We looked for a crystal among 10 crystals of three elements whose density is 7.430 g/cm³, with a tolerance of 0.200 g/cm³. Each candidate was calculated in turn with MACE-MPA-0 in MACE 0.3.16. The known mean atomic mass values of the candidates are these:

\begin{tabular}{lrr}
\hline
candidate & structure & mean atomic mass (u) \\
\hline
Si3GeSn2 & F222 & 65.7 \\
MgZnO2 & C2/m & 30.4 \\
VSiGe & Fdd2 & 50.6 \\
NbVO4 & P-42\_1m & 34.6 \\
SrPd2Sb2 & I4/mmm & 108.8 \\
Al3As2P & I-4m2 & 43.6 \\
HfGe3O8 & Pmmm & 43.7 \\
Li6CdO4 & P4\_2/nmc & 19.8 \\
B3SbP2 & I-4m2 & 36.0 \\
Fe3NiN & Pm-3m & 48.0 \\
\hline
\end{tabular}

Previous results for crystals of three elements suggest that the mean atomic mass and the density tend to rise together: a higher mean atomic mass mostly means a higher density. We let this guide our choice. The first candidate is Si3GeSn2, and its density comes out as 5.381 g/cm³. This is lower than we want, so we went to SrPd2Sb2, whose mean atomic mass of 108.8 u is higher. We get 7.443 g/cm³. Since this is within the tolerance of the target, we can stop here.